## Finding the biaxial strain in the (001) plane that gives Ta2O5 (Cmmm) a chosen maximum zone-centre phonon frequency without LO shift

This section describes a search for the biaxial strain in the (001) plane that brings the maximum zone-centre phonon frequency without LO shift of Ta2O5 (Cmmm) to 831 cm⁻¹, within a tolerance of 7 cm⁻¹. All runs used PET-OMAD-S in UPET. Only the settings -1.6, -0.8, 0, +0.8 and +1.6 % are accessible in these calculations.

The first run, at −0.8 %, gives 863 cm⁻¹. This is too high, and a single run does not show in which direction to move, so a second run was made at 0 %. It gives 828 cm⁻¹. This is within the tolerance, so the search is complete.